Search among crystals of space group Pm for a target shear modulus

Among 14 crystals of space group Pm, we looked for a shear modulus of 14.45 GPa to within 2.00 GPa, calculating one candidate at a time with PBE in VASP 6.6.1.

The mean nearest-neighbour distance of each candidate was already known from earlier calculations and is listed below.

```
candidate     mean nearest-neighbour distance (Å)
AlGaSbP                                      2.47
Al4AsP3                                      2.35
AlInSbP                                      2.54
Zn3CdSe2S2                                   2.43
AlInSbAs                                     2.61
TaSbO5                                       1.94
Cs3KAg2Sb2                                   3.29
Al2Ga2Sb2AsP                                 2.49
Al3InP2N2                                    2.05
Al3GaSb2AsP                                  2.49
Si4GeSnC2                                    2.06
MgCdHg2Te3S                                  2.70
Mg2Hg2TeSe2S                                 2.61
CsK3Ag2Bi2                                   3.28
```

For crystals of space group Pm, earlier results indicated that the shear modulus is mostly lower where the mean nearest-neighbour distance is larger. The choice was guided by this. First calculated was CsK3Ag2Bi2, with a shear modulus of 6.04 GPa. This was too low, so a crystal with a smaller mean nearest-neighbour distance came next: MgCdHg2Te3S, whose mean nearest-neighbour distance is 2.70 Å. It gave 13.10 GPa. This crystal met 14.45 GPa, which ended the search after two runs.